## Searching over the pressure for a wanted lattice parameter b in MgTi2O5 (Cmcm)

We look for the pressure that brings the lattice parameter b of MgTi2O5 (Cmcm) to 9.768 Å (tolerance 0.008 Å), calculating with PET-OMat-S in UPET. The available settings are 0, 3, 6 and 9 GPa, and no others.

We start at 0 GPa and get 9.824 Å. The value so far is too high. Since pressure usually shortens the lattice parameters, the next setting to try is 3 GPa. It gives 9.764 Å. Good enough. The search is finished.